To find which of 10 films with (001) faces that contain oxygen reached an electron affinity of 3.756 eV, within 0.200 eV, candidates were calculated singly with r2SCAN in VASP. Below are the candidates together with their band gap, as found in earlier calculations.

| candidate | crystal structure | film | band gap (eV) |
|---|---|---|---|
| AgReO4(001) | I4_1/a | 8.5 Å | 2.19 |
| SiO2(001) | rutile | 8.0 Å | 3.39 |
| ThGeO4(001) | I4_1/a | 8.6 Å | 4.50 |
| LiScO2(001) | P4_12_12 | 4.9 Å | 3.70 |
| Zn2CuAs2O8(001) | P-1 | 12.6 Å | 1.62 |
| Al2Si2O7(001) | C2/c | 8.8 Å | 5.46 |
| GeSnO4(001) | I4_1/a | 10.7 Å | 1.92 |
| Ge2SnO6(001) | C2/c | 5.3 Å | 1.71 |
| MgSiO3(001) | C2/c | 9.8 Å | 3.79 |
| TaNO(001) | C2/m | 12.8 Å | 2.06 |

Earlier results for films with (001) faces that contain oxygen showed that those with a larger band gap mostly had a smaller electron affinity, and this guided the choice.

First came Al2Si2O7(001), and its electron affinity turned out to be 1.529 eV. The result fell short, so a crystal with a smaller band gap came next. MgSiO3(001), at 3.79 eV, gave 2.668 eV. The last two points, on a straight line, placed the target at a band gap of about 2.19 eV. Among those left, AgReO4(001) with 2.19 eV came closest. Its result was 5.168 eV. According to a linear estimate, the target corresponded to a band gap of about 3.09 eV. The best match left was SiO2(001), at 3.39 eV, giving 3.700 eV. With that result, the search had found its crystal after four runs.